Target: a minimum direct gap of 1.06 eV, within 0.07 eV. Candidates: 14 crystals that contain arsenic. Method: r2SCAN+rVV10 in the unnamed code, one candidate at a time. Earlier calculations give the volume per atom of every candidate. The values are listed below.

| candidate | volume per atom (Å³) |
|---|---|
| In5As3P2 (R3m) | 27.04 |
| GaAs (wurtzite) | 22.50 |
| In3As2P (P3m1) | 27.21 |
| In3As2P (Imm2) | 27.21 |
| PbAs2Te2S2 (R-3m) | 25.81 |
| AlGaSbAs (R3m) | 25.57 |
| Li2BiAsO6 (R3) | 10.70 |
| FeAsSe (P2_1/c) | 15.53 |
| FeAsS (P2_1/c) | 14.09 |
| RuAs2 (Pnnm) | 16.72 |
| GaInAs2 (R3m) | 25.30 |
| As2Se3 (C2/m) | 24.15 |
| BaMg2As2 (P-3m1) | 26.73 |
| Ga3As2P (I-4m2) | 21.66 |

The choice follows a trend seen in earlier results for crystals that contain arsenic. When the volume per atom is larger, the minimum direct gap is mostly smaller. First we calculate GaInAs2. The minimum direct gap is 0.16 eV. Too low. We pick a candidate with a smaller volume per atom, FeAsSe (15.53 Å³). The result is 0.76 eV. This falls short. The next candidate, FeAsS, has a smaller volume per atom of 14.09 Å³. Its result is 1.02 eV. The search is complete. This is the crystal it was looking for.